**Thickness of a film with (100) faces required for a target band gap in Sc3In2N5 (C2/m)**

Sc3In2N5 (C2/m): the thickness of a film with (100) faces is sought at which the band gap equals 0.25 eV within 0.02 eV. Runs use LDA in SIESTA 5.4.2. All crystal structures come from a prior relaxation with PBEsol. The available settings are limited to 4.7, 9.3, 14 and 18.6 Å.

Starting at 4.7 Å, the calculation gives 0.00 eV. The first run used the setting at one end of the range, and its value came out too low. That leaves only the settings on one side, so 9.3 Å is tried next. It gives 0.26 eV. This is within tolerance. The search ends.